This workflow searches 8 crystals that contain barium for one whose elastic constant C11 equals 49 GPa to within 8 GPa, calculating candidates one after another with PET-MAD-S 1.6 in UPET. The table below lists the mean nearest-neighbour distance of each candidate, as known from earlier calculations.

```
candidate           mean nearest-neighbour distance (Å)
Ba2ZrO4 (I4/mmm)                                   2.25
Ba2LaTaO6 (Fm-3m)                                  2.24
BaCa2F6 (P-3m1)                                    2.36
BaSr4Al9 (R-3m)                                    2.98
BaZrTe3 (P6_3/mmc)                                 3.10
BaHfMoO6 (F-43m)                                   2.04
BaHfS3 (P3m1)                                      2.67
BaHgTe2 (R-3m)                                     3.22
```

The choice is guided by earlier results for crystals that contain barium, where the elastic constant C11 is mostly lower when the mean nearest-neighbour distance is larger. The first candidate is BaSr4Al9, whose elastic constant C11 comes out as 87 GPa. Since the result lies above the target, a crystal with a larger mean nearest-neighbour distance is taken next: BaZrTe3, at 3.10 Å, which gives 52 GPa. The result matches the target of 49 GPa within the tolerance, so the search stops with this crystal.